Out of 12 crystals of three elements, one with an effective electron mass of 0.223 mₑ is wanted, within 0.020 mₑ. The effective electron mass of each candidate is calculated separately, with mBJ in VASP 6.6.1. Before these calculations, the structures were relaxed with PBEsol.

The following table gives the band gap of the candidates, based on earlier calculations.

| candidate | structure | band gap (eV) |
|---|---|---|
| AlIn2N3 | Cm | 1.60 |
| Zn4CdS5 | I-4m2 | 3.37 |
| GaBN2 | P3m1 | 4.22 |
| TaSbO5 | Cmcm | 3.50 |
| Na5Li3F8 | I4/mmm | 11.05 |
| Mg2SnO4 | spinel | 3.82 |
| GaAl3As4 | P-43m | 1.88 |
| GaNO4 | I-4 | 7.11 |
| Zr3HfO8 | C222 | 5.06 |
| MgZnS2 | P3m1 | 4.08 |
| Al4Sb3As | P-43m | 1.36 |
| ScInO3 | R3m | 4.23 |

The selection is guided by a trend seen in earlier results for crystals of three elements: a larger band gap mostly comes with a larger effective electron mass. First, TaSbO5 is calculated, giving 0.476 mₑ. Since the value is too high, the next choice is Al4Sb3As, with a smaller band gap of 1.36 eV. The result is 0.210 mₑ. With this result, the search for a crystal near 0.223 mₑ is complete.